It was to be determined which of 14 films that contain zinc has an ionisation energy of 6.687 eV within 0.080 eV. Candidates were calculated one after the other using GPAW at the HSE06@PBE level. The calculations were based on structures relaxed in advance with PBE. For each candidate, the band gap was determined in earlier calculations. These values are listed in the following table.

```
candidate	crystal structure	film	band gap (eV)
ZnCdO2(11-20)	P3m1	3.4 Å	2.92
MgZnSeS(11-20)	P3m1	6.1 Å	3.62
MgZn2O3(010)	Imm2	9.8 Å	3.39
MgZnS2(001)	–	10 Å, Zn at the surface	1.20
ZnCd3Te2Se2(010)	Cm	4.4 Å	2.72
ZnGeP2(110)	I-42d	7.8 Å	1.37
ZnCdSe2(11-20)	P3m1	4.2 Å	3.22
ZnCdHgTe3(010)	Cm	4.6 Å	2.44
Zn2CdSeS2(100)	Imm2	4.0 Å	3.29
CaZn2As2(10-11)	P-3m1	9.7 Å	1.50
Zn4TeS3(10-10)	–	13 Å, Te at the surface	1.54
Mg2ZnTe2S(11-20)	P3m1	6.5 Å	2.84
SrZnCdP2(0001)	–	15 Å, Zn at the surface	1.16
Mg2ZnSi3N6(010)	Cm	9.2 Å	2.69
```

For films that contain zinc, it was found earlier that the ionisation energy is mostly higher where the band gap is larger. This trend is used in selecting candidates.

1. A first calculation for ZnGeP2(110) gave 5.789 eV.
2. A result below the target was obtained, so ZnCdHgTe3(010) was selected, having a larger band gap of 2.44 eV. The calculation gave 5.749 eV.
3. Contrary to the rule of thumb, the result for ZnCdHgTe3(010) departed from the target. The band gap alone is thus insufficient as a guide, and the search was continued. A result below the target was obtained, so MgZnSeS(11-20) was selected, having a larger band gap of 3.62 eV. The calculation gave 6.725 eV.

This crystal is therefore the one that was sought, and the search is ended.